Question: at what biaxial strain in the (0001) plane is the volume per atom of Ga2In3Sb4As (R3m) equal to 30.961 Å³, within 0.050 Å³? Method: vdW-DF-cx calculations with SIESTA. Keep in mind that runs can be done at -2.4, -1.6, -0.8 and 0 % and nowhere in between.

Start with 0 %: the result is 32.027 Å³. Because stretching a crystal usually gives it more volume, a value that is too high points to -1.6 %. That run gives 31.308 Å³. From the last two runs, a linear estimate puts the target at about -2.37 %. At -2.4 %, the nearest available setting, the result is 30.953 Å³. That is close enough to the target of 30.961 Å³, and we are done after three runs.

The runs described above appear below in the same order as they were made.

```json
[
  {"strain (%)": 0, "volume per atom (Å³)": 32.027},
  {"strain (%)": -1.6, "volume per atom (Å³)": 31.308},
  {"strain (%)": -2.4, "volume per atom (Å³)": 30.953}
]
```